Which of the crystals that contain silicon has the mean nearest-neighbour distance I was after

Which of 9 crystals that contain silicon has a mean nearest-neighbour distance of 2.223 Å, within 0.030 Å? I worked through them one at a time with PBE calculations in VASP. The table below gives the known mean atomic mass of each candidate.

| candidate | mean atomic mass (u) |
|---|---|
| Hf3CoNiSi3 (Amm2) | 92.2 |
| HfSiN2 (P4/mmm) | 58.6 |
| ZrHf7Si8 (C2) | 97.8 |
| Si9Ge7 (P3m1) | 47.6 |
| TbNi4Si (Cmmm) | 70.3 |
| HfTiSi2N4O2 (P1) | 37.1 |
| MgV2SiO8 (Amm2) | 23.5 |
| La2SiPbO6 (I4/m) | 60.9 |
| SnSiO4 (I4_1md) | 35.1 |

For crystals that contain silicon, earlier results show that those with a higher mean atomic mass mostly have a larger mean nearest-neighbour distance, so I used that to guide the choice. The first candidate is MgV2SiO8, and its mean nearest-neighbour distance comes out as 1.721 Å. The value is too low, so HfSiN2 is tried next for its higher mean atomic mass of 58.6 u. It gives 2.230 Å. This crystal is the one I was searching for.